Searching among crystals of space group Cm for a prescribed minimum optical phonon frequency

The question is which of 10 crystals of space group Cm has a minimum optical phonon frequency of 52 cm⁻¹, to within 5 cm⁻¹. The minimum optical phonon frequency is calculated for one candidate at a time with UPET 0.3.1 at the PET-MAD-S 1.6 level.

Earlier calculations give the bulk modulus of each candidate, as listed in the table below.

| candidate | bulk modulus (GPa) |
|---|---|
| TaNbBiAs | 134.23 |
| ScAl4InN6 | 180.60 |
| Zr3Ti3C2N4 | 232.94 |
| WMo2N3 | 311.90 |
| Ga6PN5 | 160.48 |
| Al5As4P | 69.97 |
| GaIn3Sb2As2 | 49.86 |
| Si7Ge4Sn | 76.13 |
| Cd6TeSe5 | 45.39 |
| Mg6Te5Se | 37.26 |

Which candidate to try is decided with reference to crystals of space group Cm, for which earlier work shows that a higher bulk modulus is mostly accompanied by a higher minimum optical phonon frequency. For Cd6TeSe5, the first crystal calculated, the minimum optical phonon frequency is 26 cm⁻¹. To raise the result, a candidate with a higher bulk modulus is needed, and Si7Ge4Sn (76.13 GPa) is calculated next, giving 52 cm⁻¹. The target of 52 cm⁻¹ is matched to within the tolerance, and the search among the crystals stops here.